To locate the biaxial strain in the (0001) plane that brings the volume per atom of Al3As2P (P3m1) to 21.88 Å³ (tolerance 0.02 Å³), we carried out a series of PBEsol calculations with Quantum ESPRESSO 7.5. Calculations are available only at the following settings: -0.5, 0, +0.5 and +1 %.

The first run, at +1 %, gives 22.37 Å³. Because stretching a crystal usually gives it more volume, a value that is too high indicates on which side the target lies. The next run was therefore made at +0.5 % and yielded 22.20 Å³.

From a linear estimate based on the last two runs, the target should be reached near -0.44 %. The run at -0.5 %, the nearest available setting, gives 21.88 Å³. This agrees with the target of 21.88 Å³ within the tolerance, and the search ends after three runs.